For GaAlAs2 (P3m1), the thickness of a film with (11-20) faces is sought at which the minimum direct gap comes to 2.016 eV, with a tolerance of 0.040 eV. The runs are HSE06@PBE calculations performed in GPAW. The calculations were performed on structures relaxed beforehand with PBEsol. Within the present scheme, calculations are possible exclusively at 4, 8, 12 and 16 Å.

The first run, at 4 Å, gives 2.614 eV. The search began at an extreme of the available settings. The value obtained there was too high, which leaves only settings on one side. Of these, 12 Å is taken next and gives 2.034 eV. Since this is within the tolerance, the search terminates here, having required two runs.